Using PET-OMat-S in UPET, we calculate the shear modulus of candidates from a set of 11 crystals of space group C2/m that contain molybdenum, one at a time, until one lies within 6 GPa of 77 GPa. The table below lists the formation energy of each candidate, taken from earlier calculations.

```
candidate   formation energy (eV/atom)
VNi4Mo                         -0.1597
W2MoSi6                        -0.3826
FeNi2Mo2                        0.0106
HfTiMo2Si4                     -0.3579
TiNbMo2                        -0.0578
Pt2MoSnS8                      -0.3557
Nb2Mo3                         -0.0686
Ta4WMo3N8                      -0.7396
CrMo3N2                        -0.2684
Ta3CrMo2N6                     -0.7407
MgAlMo4                         0.0704
```

Earlier results for crystals of space group C2/m that contain molybdenum show that those with a higher formation energy mostly have a lower shear modulus. We use this to guide the choice.

1. First we calculate W2MoSi6 and get 161 GPa.
2. Since the result is too high, the next candidate should have a higher formation energy. We take TiNbMo2 (-0.0578 eV/atom) and get 42 GPa.
3. Fitting a straight line to the last two results gives a formation energy of about -0.1533 eV/atom. The best match left is VNi4Mo (-0.1597 eV/atom), which comes out at 93 GPa.
4. The last two results give a linear estimate of about -0.1277 eV/atom for the formation energy. Of the crystals still left, Nb2Mo3 is closest at -0.0686 eV/atom. Its result is 72 GPa.

Its value is close enough to 77 GPa, which makes it the crystal we wanted. The search took four runs.